Among 11 crystals that contain indium, the one with a band gap of 0.69 eV, within 0.03 eV, was sought by calculating one candidate after another with rSCAN in GPAW. Before these calculations, all structures were relaxed with PBE.

The candidates are listed below together with their mean atomic mass, known in advance.

```json
[
  {"candidate": "GaInTe2", "structure": "I222", "mean atomic mass (u)": 110},
  {"candidate": "CuInS2", "structure": "I-42d", "mean atomic mass (u)": 61},
  {"candidate": "GaInCu2O4", "structure": "P-3m1", "mean atomic mass (u)": 47},
  {"candidate": "GaInN2", "structure": "R-3m", "mean atomic mass (u)": 53},
  {"candidate": "Ga2InAs3", "structure": "I-4m2", "mean atomic mass (u)": 80},
  {"candidate": "AlGa4InAs6", "structure": "C222", "mean atomic mass (u)": 73},
  {"candidate": "BaNaGaIn2P4", "structure": "P-42m", "mean atomic mass (u)": 65},
  {"candidate": "GaInP2", "structure": "P3m1", "mean atomic mass (u)": 62},
  {"candidate": "GaInSbP", "structure": "Pmm2", "mean atomic mass (u)": 84},
  {"candidate": "Sc2InN3", "structure": "I4/mmm", "mean atomic mass (u)": 41},
  {"candidate": "GaIn2As3", "structure": "Cc", "mean atomic mass (u)": 87}
]
```

Earlier results for crystals that contain indium show that those with a higher mean atomic mass mostly have a smaller band gap, and this guided the choice of candidates.

1. The search begins with Sc2InN3, which gives a band gap of 0.96 eV.
2. Being too high, the result leads to GaInN2, a candidate with a higher mean atomic mass of 53 u. Its calculation gives 0.81 eV.
3. A linear estimate from the two latest results places the target near a mean atomic mass of 63 u, so GaInP2, whose mean atomic mass of 62 u is the closest among those remaining, is next. It gives 0.86 eV.
4. The value for GaInP2 runs counter to the rule of thumb and moves away from the target, so the mean atomic mass alone does not settle the matter, and the search continues. Since the result lies above the target, the next candidate has a higher mean atomic mass. It is AlGa4InAs6, at 73 u, and it gives 0.69 eV.

This is the crystal the search was looking for, so no further candidates were examined.